Which of 8 crystals that contain bromine has an effective electron mass of 0.168 mₑ, within 0.010 mₑ? The effective electron mass is calculated for one candidate at a time with revPBE+D3(BJ) in CP2K 2026.2. Known band gaps from earlier calculations, one per candidate:

| candidate | band gap (eV) |
|---|---|
| Ca4SbBr2N (I-4m2) | 1.67 |
| CsAuBr3 (I4/mmm) | 0.40 |
| TlPbBr3 (cubic perovskite) | 1.43 |
| Rb2SnPbBr6 (P4/mmm) | 0.92 |
| Cs2Li2Br3Cl (P4mm) | 4.48 |
| CsLiBrCl (P4/nmm) | 4.50 |
| SrHgPBr (Pmm2) | 0.35 |
| Cs2Li2BrCl3 (P-4m2) | 4.96 |

Earlier results for crystals that contain bromine show that those with a larger band gap mostly have a larger effective electron mass. This guides the choice. For CsAuBr3, the first candidate, the calculated effective electron mass is 0.142 mₑ. This is too low, so the next candidate has a larger band gap: TlPbBr3, at 1.43 eV. It gives 0.185 mₑ. A straight line through the last two results puts the target at a band gap of about 1.02 eV. Of the remaining candidates, Rb2SnPbBr6 comes nearest (0.92 eV) and gives 0.161 mₑ. This is the crystal the search was looking for. It took three runs.